**Finding the biaxial strain in the (100) plane that gives Ba2TiPbO6 (Amm2) the wanted density**

At which biaxial strain in the (100) plane does the density of Ba2TiPbO6 (Amm2) reach 7.115 g/cm³, within 0.020 g/cm³? I ran PBEsol calculations in VASP to find out. For this check, the available settings are 0, +1.2, +2.4 and +3.6 %, so the answer has to come from one of those.

At 0 % the result is 7.217 g/cm³. The value so far is too high. Since stretching a crystal usually lowers its density, the next run goes to +2.4 %, which gives 6.998 g/cm³. The last two runs, joined by a straight line, hit the target at roughly +1.1 %. +1.2 % is the nearest setting I can use, and it gives 7.106 g/cm³. Good enough. The search ends here, after three runs in total.